We want the pressure at which the minimum direct gap of Cs2Ni3P2I2 (Fmm2) comes to 1.23 eV, give or take 0.03 eV. Calculations with WC in GPAW 26.7.0 should tell us. The geometries were taken as relaxed with PBEsol, a different method from the one used for these results. We can run the calculations at 0, 0.5, 1 and 2 GPa and at no other settings.

Our first run is at 0 GPa. It comes out at 1.38 eV.

Run one was already at the end of the range, and the value was too high. That leaves one direction to go, so the next run used 0.5 GPa. Result: 1.35 eV.

The straight line through the two most recent runs hits the target around 2.50 GPa. At 2 GPa, the nearest available setting, we get 1.15 eV.

From the last two runs, a linear estimate lands at about 1.40 GPa. The closest setting we can use is 1 GPa. Result: 1.28 eV.

Bottom line: no available setting meets the tolerance. The results for neighbours 1 GPa and 2 GPa sit on either side of 1.23 eV. The nearer one is 1 GPa, at 1.28 eV, and a straight-line fit between the two reaches the target at about 1.38 GPa.

To keep things easy to follow, all runs so far are collected below in the order they were done.

```
pressure (GPa)  minimum direct gap (eV)
0                                  1.38
0.5                                1.35
2                                  1.15
1                                  1.28
```